For BaTiO3 (R3m) we ask which strain along [0001] under uniaxial stress gives a volume per atom of 13.330 Å³ within 0.020 Å³. The answer comes from a series of PBE calculations carried out in Quantum ESPRESSO 7.5. We can only run the calculation at the following settings: -1.6, -0.8, 0, +0.8 and +1.6 %.

We start at 0 % and obtain 13.471 Å³. At this point the value is too high. Recall that stretching a crystal usually gives it more volume. Following this, we move to -0.8 %, which gives 13.381 Å³. The linear estimate from the two latest results is about -1.25 %. The closest setting to that is -1.6 %, which gives 13.297 Å³. Here the search ends without a match. The results for -1.6 % and -0.8 % lie on either side of 13.330 Å³, and both are outside the tolerance. The better of the two is -1.6 %, at 13.297 Å³. Linear interpolation puts the target at about -1.29 %.

The table below lists every run described above, in the order in which it was made.

```
strain (%)  volume per atom (Å³)
0                         13.471
-0.8                      13.381
-1.6                      13.297
```